The search concerns 11 films that contain titanium. The aim is to find one with a work function of 3.838 eV ± 0.040 eV, calculating the candidates one at a time with PBEsol in Quantum ESPRESSO.

For each candidate, the mean nearest-neighbour distance is already available from previous calculations.

```
candidate       crystal structure                     film  mean nearest-neighbour distance (Å)
TiTaAl3Co(010)               Amm2                    7.3 Å                                 2.53
Ti2Mo2CN(100)               I-4m2                    4.2 Å                                 2.01
ZrTiSi4(010)                 Amm2                    5.4 Å                                 2.51
HfTiN(100)                   Cmmm                    3.5 Å                                 2.09
TiW2(11-20)             CdI2 type                    4.4 Å                                 2.54
TiMoC(11-20)                 P3m1                    6.0 Å                                 2.04
Ti2O(10-10)             CdI2 type                    7.7 Å                                 2.04
TiRuGe(001)                P4/nmm                   18.2 Å                                 2.58
HfTi2V2N5(001)               Immm                    7.5 Å                                 1.99
TiVSi4(110)                  F222                    4.0 Å                                 2.48
Ti4Ni3Cu2(111)                  –  10 Å, Cu at the surface                                 2.37
```

The choice is guided by earlier results for films that contain titanium. In these, a larger mean nearest-neighbour distance mostly accompanies a larger work function. TiVSi4(110) is calculated first and gives a work function of 4.031 eV. The value lies above the target. Next comes Ti4Ni3Cu2(111), which has a smaller mean nearest-neighbour distance, namely 2.37 Å, and gives 4.875 eV. The value for Ti4Ni3Cu2(111) went against the rule of thumb, away from the target. This shows that the mean nearest-neighbour distance does not account for everything. The search carries on. To bring the value down, a candidate with a smaller mean nearest-neighbour distance is taken: HfTi2V2N5(001), at 1.99 Å. The result is 3.226 eV. A linear estimate places the target at a mean nearest-neighbour distance of about 2.13 Å. Among those not yet calculated, HfTiN(100) comes closest with 2.09 Å. It yields 3.847 eV. This crystal is the one sought, and the search ends.